**Searching crystals that contain magnesium for a given effective hole mass**

Target: an effective hole mass of 0.572 mₑ, give or take 0.090 mₑ. Candidates: 8 crystals that contain magnesium. Method: WC in SIESTA, one crystal per run. The geometries come from an earlier relaxation with PBEsol, not from the method used for the values. From earlier calculations, the minimum direct gap of each candidate is already known:

| candidate | structure | minimum direct gap (eV) |
|---|---|---|
| MgCd4Te2Se3 | R3m | 0.4 |
| MgZn2CdO4 | P3m1 | 0.5 |
| Mg4SiGeO8 | P3m1 | 3.9 |
| MgZn4O5 | I-4m2 | 1.2 |
| MgAlInO4 | R3m | 2.7 |
| Mg4Pb4SeS7 | Cm | 1.7 |
| MgSiN2 | Pna2_1 | 4.6 |
| Mg6SnO7 | R-3m | 1.1 |

For crystals that contain magnesium, earlier results point one way: a larger minimum direct gap mostly comes with a larger effective hole mass. The choice of candidate follows this. First candidate: Mg6SnO7. Its effective hole mass comes out at 1.448 mₑ. Too high. So next a crystal with a smaller minimum direct gap: MgCd4Te2Se3, whose minimum direct gap is 0.4 eV. It gives 0.205 mₑ. A straight line through the last two results puts the target at a minimum direct gap of about 0.6 eV. Of the candidates left, MgZn2CdO4 comes nearest, at 0.5 eV, and gives 0.526 mₑ. This is the crystal that was sought, with a value matching 0.572 mₑ.